The elastic constant C11 across crystals of four elements and the search for a match

Among 11 crystals of four elements, we look for one with an elastic constant C11 of 83 GPa, within 10 GPa, calculating the elastic constant C11 with PET-OMat-S in UPET 0.3.1 for one candidate at a time. Earlier calculations give the mean nearest-neighbour distance for every candidate, as summarised in the following table.

```
candidate,structure,mean nearest-neighbour distance (Å)
Ga2FePt4Re,R-3m,2.6092
Mg2Zn4Te3S3,P3m1,2.4624
Co5Ni3SiGe3,P3m1,2.3638
ZrCo6Si2Ge4,P-6m2,2.4190
InAu2PdSb,P3m1,2.7866
MgGeAsP,R3m,2.4532
Ti3Pt3SiGe2,P3m1,2.5606
FePb2TeSe2,P3m1,2.9084
TiMnRhGe,F-43m,2.5909
ZrTiRuN3,P3m1,2.1349
LiNdMgHg,F-43m,3.1585
```

Among crystals of four elements, a larger mean nearest-neighbour distance has mostly gone together with a lower elastic constant C11 in earlier results. This trend guides which candidate we try next. Calculating FePb2TeSe2 first, we find an elastic constant C11 of 65 GPa. The value lies below the target, so we move to InAu2PdSb, whose smaller mean nearest-neighbour distance of 2.7866 Å should help. It gives 88 GPa. This is within the tolerance of the target value, so this crystal is the one we were looking for, found after two runs.